Determination of the biaxial strain in the (11-20) plane that yields a prescribed strain normal to the plane in Ti2SiGe (P-6m2)

A sequence of runs with PBEsol in GPAW is carried out to identify the biaxial strain in the (11-20) plane at which the strain normal to the plane of Ti2SiGe (P-6m2) equals -3.2 % within 0.3 %. The settings considered here are restricted to -2, -1, +1 and +2 %.

An initial run is made at -1 % and results in 1.6 %. It is known that a crystal that is stretched in a plane usually gets thinner across it. With the current value too high, the calculation was therefore repeated at +1 %, which yielded -1.7 %.

A linear estimate from the last two runs places the target near +1.9 %. The closest setting available is +2 %, and it yields -3.1 %. The target is thus reached within the tolerance, and the search was completed after three runs.